The task: find the biaxial strain in the (0001) plane at which CuPt (R-3m) has a Fermi velocity of 6.9 ×10⁵ m/s, give or take 0.1 ×10⁵ m/s. Calculations with PBE, run in Quantum ESPRESSO 7.5, will answer it. Keep in mind that runs can only be done at the following settings: 0, +1, +2 and +3 %.

Our first try is at +2 %, and it gives 6.5 ×10⁵ m/s.

Since the result is too low and a single run cannot show the direction, we try +1 % next, which gives 6.9 ×10⁵ m/s.

We are now within the tolerance, which ends the search after two runs.